The candidates are 13 crystals of the CsCl type, and the target is an elastic constant C11 of 103.0 GPa, within 10.0 GPa. Calculations with PBE in VASP 6.6.1 treat them one at a time.

Values of the mean nearest-neighbour distance, known from earlier calculations, are given for each candidate in the table below.

```
candidate	mean nearest-neighbour distance (Å)
LuAg	3.08
CdAg	2.94
RuSi	2.54
TaNb	2.87
LiPt	2.56
CdCu	2.78
GaRu	2.62
HfRu	2.81
HfCu	2.80
YZn	3.10
PtGe	2.76
CdAu	2.94
InAg	3.04
```

Among crystals of the CsCl type, a larger mean nearest-neighbour distance mostly goes with a lower elastic constant C11, according to earlier results. The search uses this trend to pick the next candidate.

The first candidate is HfRu, with an elastic constant C11 of 377.9 GPa.

With the result above the target, the search moves to a larger mean nearest-neighbour distance and takes YZn (3.10 Å), which gives 89.4 GPa.

From a linear estimate, the target should correspond to a mean nearest-neighbour distance of about 3.09 Å. Next is LuAg, whose mean nearest-neighbour distance of 3.08 Å is nearest to that, giving 103.6 GPa.

This crystal meets the target of 103.0 GPa, so the search ends after three runs.